The task is to find which of 12 films with (110) faces has an ionisation energy of 6.43 eV, within 0.10 eV. Single-candidate runs with PW91 in GPAW are used. All structures had been relaxed with PBE before these calculations.

The band gap of each candidate, known from earlier calculations, is listed below.

```
candidate      crystal structure    film  band gap (eV)
GaN(110)             zinc blende   6.4 Å          1.568
ZnSiP2(110)                I-42d  13.4 Å          0.908
Ga2AsP(110)               Pmc2_1   6.9 Å          1.360
Cs2PbCl6(110)              Fm-3m  15.3 Å          1.392
CdS(110)             zinc blende  12.6 Å          1.476
Zn3SO2(110)               Cmc2_1   5.2 Å          1.991
SiO2(110)                 rutile  12.0 Å          3.951
AlAs(110)            zinc blende  10.1 Å          0.835
PbTe(110)              rock salt  18.6 Å          0.788
InSb(110)            zinc blende  18.8 Å          0.273
ZnO(110)             zinc blende  11.5 Å          1.097
LiBO2(110)                 I-42d   6.0 Å          5.309
```

Among films with (110) faces, a larger band gap mostly goes with a higher ionisation energy, according to earlier results. The choice of the next candidate follows this trend. Run 1: GaN(110), ionisation energy 5.86 eV. Since the result falls short of the target, the search turns to Zn3SO2(110), whose band gap is larger, at 1.991 eV. Its result is 6.35 eV. This is within the tolerance of the target, so this crystal is the one sought.